### Search over isotropic strain for a target pressure in TiSi2 (Fddd)

The task is to find the isotropic strain at which the pressure of TiSi2 (Fddd) reaches 34 GPa, within 2 GPa, using PBE calculations in the unnamed code. Runs are possible at -5.29, -2.69, +0.86, +2.66 and +4.09 % only, so the answer has to be one of these settings.

The search begins at +0.86 %, with a result of -4 GPa. So far the result is too low, and because compressing the lattice raises the pressure, the search moves to -5.29 %. There the calculation gives 33 GPa. With this value inside the tolerance, the search stops after two runs.